At which pressure does Pb3SeO6 (Cmcm) have a band gap of 2.43 eV, within 0.03 eV? To be answered by r2SCAN+rVV10 calculations in the unnamed plane-wave code. Runs are available only at 0, 1.5, 3 and 6 GPa.

The first calculation, at 3 GPa, gives 2.16 eV. Value too low. Probe at 0 GPa to find the direction: 2.43 eV. This is within the tolerance around the target of 2.43 eV, so the search ends here after two runs.